**Locating a crystal with a given net spin moment per atom among crystals that contain aluminium**

Here, 12 crystals that contain aluminium are candidates. One of them should have a net spin moment per atom of 0.633 μB, within 0.080 μB. The candidates are calculated one by one with PBE+U, using VASP.

For each candidate, volume per atom has already been calculated. The results are given in the table.

```
candidate    structure  volume per atom (Å³)
GdAlB4            Cmmm                 10.43
EuAl9Co2        P6/mmm                 17.49
Al2Fe2As2O9       Pbam                 12.80
Sr2Al3NiO8        P2_1                 14.32
AlTlNiF6         P-31c                 13.04
Eu3Al2Ru6        Im-3m                 18.50
Eu3Al7Pt2         R-3m                 20.86
V4Al6O15            P1                 13.63
Gd3Al2Pt2         Pbcm                 22.71
NaEu2AlP3         C2/m                 23.65
GdAl3Pd           Cmmm                 20.37
VAlNiO4           Imma                 10.42
```

For crystals that contain aluminium, earlier results indicate that volume per atom and net spin moment per atom mostly rise together. The candidates are chosen with this in mind.

The first choice is VAlNiO4, with a result of 0.000 μB.

The result is too low. A larger volume per atom is therefore sought. AlTlNiF6 is chosen (13.04 Å³), and it gives 0.222 μB.

A straight line through the last two results puts the target at a volume per atom of about 17.89 Å³. Of the crystals left, EuAl9Co2 comes nearest, with 17.49 Å³. It gives 0.589 μB.

This is the crystal that was looked for, and the search ends.